Task: find the pressure at which LiHfTiBiO6 (F-43m) has a minimum direct gap of 2.402 eV (tolerance 0.010 eV). Calculations are run with HSEsol in VASP. Prior to these calculations, all structures had been relaxed with r2SCAN. The available settings are limited to 0, 3, 6, 9 and 12 GPa.

The search begins at 6 GPa, which gives 2.519 eV. Result too high. A second setting, 9 GPa, is tested to fix the direction. It gives 2.576 eV. A straight line through the last two runs reaches the target at about −0.2 GPa. The nearest available setting, 0 GPa, gives 2.397 eV. This falls within the tolerance, so no further settings were tried.